A search over the pressure for a target density of CoSi2 (fluorite)

The task is to find the pressure that brings the density of CoSi2 (fluorite) to 4.949 g/cm³, within 0.020 g/cm³. Each run is a calculation with PW91 in VASP 6.6.1. Calculations are available only at the following settings: 0, 3, 6 and 12 GPa.

A first calculation at 6 GPa yields 5.109 g/cm³. So far the result is too high. It is known that pressure raises the density. The search therefore moves to 0 GPa. The value there is 4.950 g/cm³. The result is close enough to 4.949 g/cm³. The search is complete after two runs.